**Finding the pressure at which NbC (rock salt) reaches a target density**

At which pressure does the density of NbC (rock salt) reach 7.698 g/cm³, within 0.006 g/cm³? This question is answered by calculations with RPBE in GPAW. Only the settings 0, 1.5, 3 and 4.5 GPa can be used in the calculations.

The first run, at 0 GPa, gives 7.660 g/cm³. Because the current value is too low and pressure raises the density, the setting is moved accordingly. The run at 3 GPa gives 7.738 g/cm³. A linear estimate from the last two runs places the target near 1.5 GPa. We therefore run at 1.5 GPa, the closest setting available, and obtain 7.699 g/cm³. Since this is within the tolerance, the search is complete.